How to screen films with (111) faces that contain platinum for a target surface energy

This search goes through 11 films with (111) faces that contain platinum to find one with a surface energy of 1.4 J/m², within 0.1 J/m². The surface energy is calculated with MEAM in LAMMPS 22 Jul 2025, one candidate at a time.

Since the mean nearest-neighbour distance of each candidate was calculated earlier, we can list it right away:

| candidate | crystal structure | film | mean nearest-neighbour distance (Å) |
|---|---|---|---|
| Pt(111) | fcc | 11.4 Å | 2.77 |
| NiPt3(111) | Cu3Au type | 4.5 Å | 2.66 |
| Ni3Pt(111) | Cu3Au type | 6.3 Å | 2.53 |
| CoPt3(111) | Cu3Au type | 6.6 Å | 2.70 |
| Al2Pt(111) | antifluorite | 10.2 Å | 2.54 |
| TiPt3(111) | Cu3Au type | 11.3 Å | 2.78 |
| VPt3(111) | Cu3Au type | 6.8 Å | 2.69 |
| FePt3(111) | Cu3Au type | 8.9 Å | 2.70 |
| Fe3Pt(111) | Cu3Au type | 6.5 Å | 2.58 |
| AlPt3(111) | Cu3Au type | 8.9 Å | 2.70 |
| Cu3Pt(111) | Cu3Au type | 4.3 Å | 2.55 |

Earlier results for films with (111) faces that contain platinum show that those with a larger mean nearest-neighbour distance mostly have a higher surface energy. We can use this to guide the choice.

First on the list is VPt3(111), which gives a surface energy of 2.1 J/m². Because the result is too high, we choose Al2Pt(111), whose mean nearest-neighbour distance of 2.54 Å is smaller. Its result is 0.6 J/m². That falls short, so the next candidate is Fe3Pt(111), with a larger mean nearest-neighbour distance of 2.58 Å. Its result is 2.3 J/m². Next, we draw a straight line through the last two results. It meets the target near a mean nearest-neighbour distance of 2.56 Å, so we take Cu3Pt(111), the closest remaining candidate at 2.55 Å, and get 1.4 J/m². This crystal matches the target, which ends the search after four runs.